**Finding the pressure at which Al2Ni2CuRu (P-4m2) reaches a target mean nearest-neighbour distance**

At which pressure does the mean nearest-neighbour distance of Al2Ni2CuRu (P-4m2) come to 2.39 Å, within 0.01 Å? This was determined from PBE calculations in SIESTA 5.4.2. Within this study, runs can be made at 0, 5, 10 and 20 GPa and at no other setting.

A first calculation at 10 GPa results in 2.37 Å. At this stage the result was too low. It is known that pressure usually brings the atoms closer together, so 5 GPa was chosen next, giving 2.40 Å. This lies within the tolerance, and the search for 2.39 Å ended after two runs.